Using the chgnet package with CHGNet 0.3.0, we locate the strain along [100] under uniaxial stress at which CaRuO3 (Pnma) reaches a transverse strain of -0.607 % to within 0.070 %. The available settings are limited to -1.6, -0.8, +0.8 and +1.6 %.

Our starting point is +0.8 %, with a result of -0.303 %.
The current value is too high. Since a crystal that is stretched in one direction usually shrinks across it, the next run uses +1.6 % and gives -0.647 %.
We reach the target at +1.6 % with -0.647 %, using two runs altogether.